Setting the maximum atomic spin moment of Mn3SnN (R-3m) through the biaxial strain in the (0001) plane

For Mn3SnN (R-3m), I look for the biaxial strain in the (0001) plane at which the maximum atomic spin moment comes to 2.339 μB, within 0.010 μB, using PBE in the unnamed plane-wave code. I can run the calculations at 0, +0.8, +1.6 and +2.4 % and at no other settings.

At 0 %, the first run comes out at 2.306 μB. A value below the target came from the very first run, which used an extreme setting. Only the settings on the opposite side are left, and +0.8 % is tried next, giving 2.364 μB. Although 2.339 μB falls between the results for the neighbouring settings 0 % and +0.8 %, neither of them comes within the tolerance, so the search ends without a match. Of the two, +0.8 % comes closest with 2.364 μB, and interpolating linearly between them puts the target near +0.46 %.